We search 9 films with (110) faces for an electron affinity of 3.81 eV within 0.10 eV, running HSE06@PBE in GPAW on one candidate after another. These calculations use structures previously relaxed with LDA. Earlier calculations give the band gap of each candidate, as listed below.

```
candidate       crystal structure                     film  band gap (eV)
KNa2TlH4(110)                   –  10 Å, Tl at the surface          2.190
Si6SbN5O3(110)                  –  14 Å, Sb at the surface          1.228
ZnTe(110)             zinc blende                    6.4 Å          2.096
Si6AsN5O3(110)                  –  14 Å, As at the surface          1.540
RbBr(110)               CsCl type                    5.6 Å          4.872
GaSb(110)             zinc blende                   12.8 Å          0.962
Si2N2O(110)                     –   14 Å, N at the surface          5.284
PbSe(110)               rock salt                    4.4 Å          2.088
GaPO4(110)                 C222_1                   14.5 Å          6.215
```

Earlier results show a trend within films with (110) faces. A larger band gap mostly comes with a smaller electron affinity, which points to the next candidate. The search begins with KNa2TlH4(110). Its electron affinity comes out at 1.61 eV. The value undershoots, so we select GaSb(110), whose band gap of 0.962 eV is smaller. This gives 3.76 eV. This crystal meets the target of 3.81 eV, so the search ends after two runs.